# Finding a wanted density among crystals that contain sulfur

Which of 11 crystals that contain sulfur has a density of 5.43 g/cm³, within 0.10 g/cm³? Each candidate is calculated in turn. The calculations use PBE in SIESTA.

Known values of the mean atomic mass for the candidates are these.

\begin{tabular}{lrr}
\hline
candidate & structure & mean atomic mass (u) \\
\hline
Zn2Hg2SeS3 & P3m1 & 88.4 \\
InAuTeS & R3m & 117.9 \\
Fe3Bi3S8 & R-3m & 75.1 \\
Al2S3 & R-3c & 30.0 \\
Zn3HgS4 & P3m1 & 65.6 \\
KCrS2 & R-3m & 38.8 \\
Be3CdSe2S2 & P3m1 & 45.2 \\
KLiTa2S6 & R3 & 60.0 \\
KNbS3 & R3m & 45.6 \\
W2MoS6O3 & Cmmm & 58.7 \\
ZnReS4 & P2/m & 63.3 \\
\hline
\end{tabular}

The candidates are crystals that contain sulfur. For such crystals that contain sulfur, earlier results link a higher mean atomic mass with a higher density in most cases. The choice relies on this link.

The first candidate is KCrS2. Its density comes out at 3.12 g/cm³. That is too low. The next candidate has a higher mean atomic mass. It is Zn2Hg2SeS3, with a mean atomic mass of 88.4 u. It gives 5.97 g/cm³. Drawn straight through the last two results, the line meets the target near 79.0 u in mean atomic mass. Fe3Bi3S8 comes nearest of the rest, at 75.1 u. The value is 5.36 g/cm³. It matches the target of 5.43 g/cm³. The search stops after three runs.